The task is to find the biaxial strain in the (100) plane that gives MnGaGe (P4/nmm) a mean nearest-neighbour distance of 2.526 Å within 0.002 Å. Each run is a PET-OMat-S calculation in UPET. Calculations can only be done at -1, -0.5, 0, +0.5 and +1 %.

At 0 %, the first calculation gives 2.521 Å.

So far the value is too low. The next setting follows from the fact that stretching a crystal usually moves its atoms apart, which points to +0.5 %. Its result is 2.526 Å.

The value is acceptably close to 2.526 Å, so no further runs are needed.